To find the biaxial strain in the (010) plane that brings the volume per atom of NiCu2Ag3Sn2 (Amm2) to 15.80 Å³ (tolerance 0.01 Å³), we ran a series of PBEsol calculations in GPAW 26.7.0. Within this study, runs can be made at -2.25, -1.5, -0.75 and 0 % and at no other setting.

We started at 0 %, which gives 15.87 Å³.
At this stage the result was too high. It is known that stretching a crystal usually gives it more volume, so -0.75 % was chosen next, giving 15.80 Å³.
The result agrees with the target of 15.80 Å³ within the tolerance, so the search stopped here.